The mean nearest-neighbour distance of Ca3Ag3As2P (P-6) depends on the biaxial strain in the (0001) plane. Which biaxial strain in the (0001) plane gives 2.795 Å, within 0.005 Å? PBEsol calculations in the unnamed plane-wave code are used to find out. Runs are available only at -2.4, -1.2, 0, +1.2 and +2.4 %.

First run: 0 %, giving 2.752 Å.

Current value: too low. It is known that stretching a crystal usually moves its atoms apart. That points to +1.2 %, which gives 2.775 Å.

By a straight line through the last two results, the target lies near +2.2 %. So the next run is at +2.4 %. It gives 2.798 Å.

This meets the target of 2.795 Å. No further runs.

All runs are listed below in the order in which they were made.

```
strain (%)  mean nearest-neighbour distance (Å)
0                                         2.752
1.2                                       2.775
2.4                                       2.798
```